To find the strain along [110] under uniaxial stress at which the density of SnPbSeS (P4/mmm) comes to 7.07 g/cm³, give or take 0.01 g/cm³, I did a series of LDA runs in VASP. Runs are possible at -1, 0, +1 and +2 % and at no other settings.

Starting at 0 %, I get 7.13 g/cm³. The result so far is too high. Since stretching a crystal usually lowers its density, I moved to +1 %, which gives 7.07 g/cm³. This meets the target of 7.07 g/cm³ within the tolerance, and I stopped after two runs.